Using PBEsol in VASP, we searched for the share of As replaced by N that brings the transverse speed of sound of AlAs (zinc blende) to 4.372 km/s, with a tolerance of 0.100 km/s. Our runs are restricted to 0, 25, 75 and 100 %, which means any answer must come from among these points.

At 0 %, the first calculation returned 3.267 km/s.
After the first run, made at an extreme of the range, came out too low, the direction of the search was fixed, and the following run at 75 % produced 4.381 km/s.
This lies within the tolerance, so the search ended here after two runs.
Interpolating between the runs, we estimate that exactly 4.372 km/s would be reached at about 74.4 %.